## Mean nearest-neighbour distance of HfTa3C4 (Pm-3m) as a function of pressure

The pressure at which the mean nearest-neighbour distance of HfTa3C4 (Pm-3m) reaches 2.219 Å, within 0.001 Å, is sought by calculations with PET-OMAD-S in UPET. The available settings are limited to 0, 2.5, 5 and 7.5 GPa.

The initial calculation is performed at 0 GPa and yields 2.237 Å. The value obtained so far is too high. Since pressure usually brings the atoms closer together, 5 GPa was run next, and 2.225 Å was obtained. By linear estimate, the target should be reached at about 7.5 GPa. The next run is therefore made at 7.5 GPa, which gives 2.219 Å. The tolerance is met, and the search is concluded after three runs.